The goal is a volume per atom of 11.622 Å³, with a tolerance of 0.600 Å³. We go through 12 crystals that contain zirconium one at a time and calculate the volume per atom with PBEsol in VASP.

Below, each candidate appears with its known mean atomic mass.

| candidate | mean atomic mass (u) |
|---|---|
| Zr2Hf3CN4 (Immm) | 78.60 |
| ZrSi2GeO8 (Cmm2) | 29.00 |
| ZrHfO4 (P-42_1m) | 55.62 |
| CaLa2ZrO6 (P2_1/c) | 50.51 |
| ZrTiNbN3 (Imm2) | 45.67 |
| ZrHfTi2O8 (Imm2) | 41.12 |
| Ce2ZrSe6 (P-3m1) | 93.92 |
| ZrTi (P-3m1) | 69.55 |
| ZrSnTe4 (Cmmm) | 120.06 |
| KScZr2O6 (P4/mmm) | 36.25 |
| ScZr3HfAlN2 (P3m1) | 69.01 |
| Zr4Co4Bi3Sb (P-43m) | 112.44 |

For crystals that contain zirconium, earlier results indicate that the mean atomic mass and the volume per atom mostly rise together. The search therefore picks candidates by their mean atomic mass. For the first candidate, Zr4Co4Bi3Sb, the calculation yields a volume per atom of 19.012 Å³. This is too high, so the next candidate has a lower mean atomic mass: Zr2Hf3CN4, at 78.60 u. It gives 11.697 Å³. The search therefore ends with this crystal as the one sought.